Which of 8 crystals of space group I4_1/amd has a band gap of 4.91 eV, within 0.10 eV? This is found by calculations with PBEsol in the unnamed code, one candidate at a time.

Values of mean nearest-neighbour distance from earlier calculations are available for all candidates. They are shown here.

| candidate | mean nearest-neighbour distance (Å) |
|---|---|
| LaVO4 | 1.835 |
| YVO4 | 1.804 |
| HoAgSe2 | 2.801 |
| ScVO4 | 1.772 |
| Sc2N | 2.203 |
| AuCl | 2.289 |
| HfSiSe4 | 2.349 |
| ThSiO4 | 1.763 |

Earlier results are available for crystals of space group I4_1/amd. They show that those with a larger mean nearest-neighbour distance mostly have a smaller band gap, and the candidates are chosen accordingly.

1. A first calculation is made for YVO4. It gives 2.93 eV.
2. The result is too low. A smaller mean nearest-neighbour distance is therefore sought. ThSiO4 is chosen (1.763 Å), and it gives 4.98 eV.

This crystal is accordingly the one looked for, and no further crystals are examined.